Finding the strain along [11-20] under uniaxial stress at which AlB5N6 (R32) reaches a target uniaxial stress

At what strain along [11-20] under uniaxial stress is the uniaxial stress of AlB5N6 (R32) −7.22 GPa, to within 0.60 GPa? We find out with PBE+D3(BJ) calculations in VASP 6.6.1. Runs are possible only at -1.6, -0.8, +0.8 and +1.6 %.

A run at +0.8 % opens the search with 5.26 GPa. The value so far is too high. Since more stretching needs more tensile stress, the next run uses −1.6 %. It gives −6.94 GPa. The result is close enough to the target of −7.22 GPa. The search stops here.